Which of 11 crystals of four elements has an effective electron mass of 0.24 mₑ, to within 0.01 mₑ, is determined by calculating one candidate after another with r2SCAN+D3(BJ) in VASP 6.6.1. The structures used here were obtained from a previous relaxation with r2SCAN. For each candidate, the minimum direct gap has been obtained in earlier calculations. These values are collected in the table below.

| candidate | minimum direct gap (eV) |
|---|---|
| Al4Ga2Sb5As (Cm) | 0.834 |
| Mg2GeSnO6 (Cc) | 2.856 |
| Cd5Te2SeS2 (R3m) | 0.435 |
| Cd3HgSe2S2 (Pmm2) | 0.716 |
| MgSnAsP (I2_12_12_1) | 1.358 |
| Si2GeSnO8 (P3) | 3.656 |
| Zn2Cd2SeS3 (R3m) | 0.967 |
| Cd4TeSe2S (Pmm2) | 0.828 |
| Al2Ga2InAs5 (Cm) | 1.277 |
| LuAgSeS (I4_1md) | 2.233 |
| Hg2Ge2N3Cl3 (R3) | 0.641 |

For crystals of four elements, a larger minimum direct gap has been found in earlier results to go mostly with a larger effective electron mass, and the selection was guided accordingly.

1. Starting with Cd4TeSe2S, a value of 0.10 mₑ is obtained.
2. Since the value is too low, the search moves to a larger minimum direct gap. For Al2Ga2InAs5, with 1.277 eV, 0.08 mₑ is obtained.
3. For Al2Ga2InAs5, the deviation from the target increased rather than decreased, indicating that the minimum direct gap does not fully account for the result. The search proceeds nonetheless. As the value falls short of the target, a candidate with a larger minimum direct gap is chosen, namely LuAgSeS (2.233 eV), which yields 0.24 mₑ.

This is within the tolerance of the target, 0.24 mₑ, and this crystal is therefore identified as the one sought. The search ended after three runs.